This search looks for the thickness of a film with (100) faces that gives NaGeNO (Pca2_1) a mean nearest-neighbour distance of 1.8683 Å, to within 0.0010 Å. Each run is a PBEsol calculation in GPAW. The possible settings are 5.6, 8.4, 11.2 and 14 Å. Values between them were not calculated.

At 14 Å, the first result is 1.8983 Å. A result that is too high at an extreme setting leaves settings on one side only. The search therefore continued with 8.4 Å. This run gave 1.8875 Å. The step went in the right direction but fell short. At 5.6 Å, further along, the value is 1.8686 Å. This is within the tolerance, and the search ended.

The table below lists all runs described above, in the order in which they were made.

```
thickness (Å)	mean nearest-neighbour distance (Å)
14	1.8983
8.4	1.8875
5.6	1.8686
```